We searched among 11 crystals that contain gallium for one with a band gap of 0.903 eV, within 0.100 eV, calculating the band gap with LDA in VASP for one candidate at a time. The known values of the mean atomic mass for the candidates are collected in the following table.

```
candidate         mean atomic mass (u)
ScZnGaO4 (R3m)                    34.9
VGaAg2Te4 (I-4)                  105.9
Ga7InP8 (P3m1)                    53.2
Ga3Ru (P4_2/mnm)                  77.6
GaIn2Sb3 (Imm2)                  110.8
GaAlN2 (R3m)                      31.2
TiGa (P4/mmm)                     58.8
Ga2InAsN2 (P3m1)                  59.5
AlGaAsP (Pm)                      50.7
GaIn2P3 (Cc)                      65.4
GaIn3Te4 (I-42m)                 115.6
```

For crystals that contain gallium, a higher mean atomic mass has mostly been found alongside a smaller band gap in earlier results, which informed the order in which candidates were examined. We began with TiGa, for which the calculation yields 0.000 eV. The value falls short of the target, and we therefore selected GaAlN2, whose mean atomic mass of 31.2 u is lower. Its calculation gives 2.890 eV. A straight line through the last two results puts the target at a mean atomic mass of about 50.2 u. Of the candidates left, AlGaAsP comes nearest, with 50.7 u. It gives 1.237 eV. Going by a linear estimate through the last two results, the target lies at a mean atomic mass near 54.6 u. Among the remaining crystals, Ga7InP8 is closest with 53.2 u, and it gives 0.837 eV. This crystal is therefore the one sought, and the search ended after four runs.